# Finding the pressure that gives W2MoS9 (Cmmm) a chosen lattice parameter c

Here the task is to find the pressure that brings the lattice parameter c of W2MoS9 (Cmmm) to 4.651 Å, with a tolerance of 0.003 Å. The runs are done with GFN1-xTB in tblite. My calculations are limited to the following settings: 0, 1, 2, 3 and 4 GPa.

At 2 GPa I obtain 4.630 Å. The value so far is too low. Since pressure usually shortens the lattice parameters, I move to 1 GPa, which gives 4.645 Å. I have not gone far enough yet, although the direction is right. At 0 GPa I get 4.662 Å. The target 4.651 Å lies between the results for 0 GPa and 1 GPa, which are neighbouring settings, but neither is close enough. The nearer of the two is 1 GPa, with 4.645 Å. A straight line between them would reach the target at about 0.6 GPa.